Finding the strain along the line at right angles to a shortest lattice vector under uniaxial stress that gives GeBiSbTe4 (single layer) a chosen electron affinity

For GeBiSbTe4 (single layer), we want the strain along the line at right angles to a shortest lattice vector under uniaxial stress that gives an electron affinity of 4.52 eV within 0.02 eV. Calculations with LDA in SIESTA 5.4.2 settle this. Before these calculations, all structures had been relaxed with PBE. The set of possible settings is limited to 0, +1, +2 and +4 %.

The first run, at 0 %, gives 4.39 eV. An extreme setting was used first, and the result was too low. The remaining candidates all lie on one side of it. Next is +2 %, with a result of 4.52 eV. That is within the tolerance, which ends the search after two runs.